## Finding the biaxial strain in the (001) plane at which GeO2 (C2/c) reaches a target band gap

Calculations with PBE0@PBE in GPAW were used to determine the biaxial strain in the (001) plane at which GeO2 (C2/c) attains a band gap of 5.976 eV, within 0.005 eV. Structural relaxation had been carried out beforehand with PBE. Only the settings -0.8, 0, +0.8 and +1.6 % are accessible in the present set of runs.

We started at +1.6 %, which gives 5.932 eV.

+0.8 % was tried next, because the first run, made at the end of the range of settings, gave a value that was too low and left candidates on one side only. It gave 5.975 eV.

The result agrees with the target of 5.976 eV within the tolerance, so the search stopped here.